# Selection of a crystal by maximum zone-centre phonon frequency without LO shift from crystals of four elements

The search concerns 10 crystals of four elements, of which one with a maximum zone-centre phonon frequency without LO shift of 312.5 cm⁻¹ (within 20.0 cm⁻¹) is wanted. Each maximum zone-centre phonon frequency without LO shift is calculated separately with PET-OMat-S in UPET.

The volume per atom of each candidate is known from earlier calculations and is listed below.

```
candidate,structure,volume per atom (Å³)
Cd2Fe3Co3C2,P4mm,11.44
LuGa2InO6,P-3m1,12.09
ZrNb4C2N3,P-6m2,11.69
Ni2Pd3PtSi3,Amm2,13.45
NaAgB2C2,P-3m1,9.87
KGeAsCl2,P-6m2,30.63
TiMnAlPt,F-43m,13.71
LiTlCuAu,F-43m,16.85
Ba2TaFeO6,P4/mmm,13.88
CoNi2RuSi8,Cm,13.66
```

The choice is guided by earlier results for crystals of four elements, in which those with a larger volume per atom mostly have a lower maximum zone-centre phonon frequency without LO shift. For NaAgB2C2, taken first, the maximum zone-centre phonon frequency without LO shift is found to be 1015.3 cm⁻¹. Since the target has been exceeded, KGeAsCl2 is chosen for its larger volume per atom of 30.63 Å³, and it gives 230.0 cm⁻¹. The value lies below the target. The next candidate, LiTlCuAu, has a smaller volume per atom (16.85 Å³) and yields 302.5 cm⁻¹. The crystal sought is thus found after three runs.